Calculations with PBE in VASP are used to find the biaxial strain in the (001) plane that brings the volume per atom of CaBHO3 (P2_1/c) to 10.83 Å³ within 0.02 Å³. Calculations are available only at the following settings: -2, -1, 0, +1 and +2 %.

The starting point is −1 %. The result there is 10.87 Å³.

At this stage the result is too high. It is known that stretching a crystal usually gives it more volume. The search therefore moves to −2 %, where the value is 10.78 Å³. No setting is found. The target of 10.83 Å³ falls between the results of −2 % and −1 %, which are adjacent settings, and neither is within the tolerance. The result for −1 %, 10.87 Å³, is the closer of the two. Linear interpolation gives about −1.4 % as the setting that would meet the target.